The task is to find the share of Li replaced by Ag at which Li (bcc) has a density of states near the Fermi level of 0.370 states/eV per atom. A deviation of 0.010 states/eV per atom is allowed. Each run is a calculation with PBEsol, done in GPAW. Calculations are available only at 0, 25, 50 and 75 %.

The first run is at 0 %. It gives 0.488 states/eV per atom.

Step 2. The value from the first run is too high. That run used an end setting, so all remaining settings lie on one side of it. We take 50 % next. The result is 0.288 states/eV per atom.

By a linear estimate, the target is reached at about 30 %. We take 25 %, the nearest setting. The run gives 0.374 states/eV per atom.

This is within the tolerance, so the search ends.